The biaxial strain in the (0001) plane that gives AlGaSbAs (P3m1) a chosen strain normal to the plane

At which biaxial strain in the (0001) plane does the strain normal to the plane of AlGaSbAs (P3m1) reach −0.9 %? A deviation of 0.1 % is allowed. The runs use PBEsol in GPAW 26.7.0. The settings at which a calculation may be performed are restricted to -2, -1, +1 and +2 %.

Start at +1 %. The result is −0.4 %.

So far the result was too high. It is known that a crystal that is stretched in a plane usually gets thinner across it. That pointed to +2 % as the next setting. The run gave −0.9 %. The value is close enough to the target. No further runs are needed.